# Mean nearest-neighbour distance of Bi2Sb2Te3Se3 (single layer) tuned by share of Se replaced by S

Task: find the share of Se replaced by S at which the mean nearest-neighbour distance of Bi2Sb2Te3Se3 (single layer) reached 2.896 Å, within 0.004 Å. Calculations were run with MACE-MPA-0+D3(BJ) in MACE 0.3.16. Settings available for the runs: 0, 33.3, 66.7 and 100 %. Nothing in between could be run.

The first run, at 33.3 %, gave 2.851 Å. Since the value was too low and one run gave no direction, the next run was placed at 0 %. Result: 2.894 Å. The search ended here, since the result was inside the tolerance. Total: two runs.